# Selection of sheets that contain antimony with a given ionisation energy

We search 13 sheets that contain antimony for an ionisation energy of 5.3 eV, within 0.1 eV, calculating one candidate at a time with r2SCAN in VASP.

The band gap of each candidate, known from earlier calculations, is listed below.

```
candidate      band gap (eV)
SbI3                    2.45
Bi5SbTe9                1.08
In2Sb4Te3Se6            0.44
Bi2Sb4Te6Se3            0.81
Pb3Bi2Sb4Te12           1.08
Sn3BiSb5Te12            0.81
BiSbI6                  2.57
BSb                     0.45
SbPO4                   5.02
Bi5SbSe9                0.97
Pb3Bi5SbTe12            1.26
SbAsO4                  4.28
BiSbBr2O2               2.10
```

The choice is guided by earlier results for sheets that contain antimony, in which a larger band gap mostly coincides with a higher ionisation energy.

1. The search begins with BiSbI6. Its ionisation energy is 6.5 eV.
2. The value is too high, so we turn to BSb, whose band gap is smaller at 0.45 eV. Its result is 4.7 eV.
3. This is too low, so a crystal with a larger band gap is next: Pb3Bi5SbTe12, with a band gap of 1.26 eV. It gives 5.6 eV.
4. From a straight line through the two latest results, the target corresponds to a band gap of roughly 0.99 eV. Among the remaining crystals, Bi5SbSe9 (0.97 eV) is closest. Its result is 6.0 eV.
5. The result for Bi5SbSe9 moved away from the target, against the rule of thumb, so the band gap is not all that counts. The search continues. Being above the target, this calls for a smaller band gap. Bi2Sb4Te6Se3, at 0.81 eV, gives 5.4 eV.

With a result inside the tolerance, this is the crystal sought, found after five runs.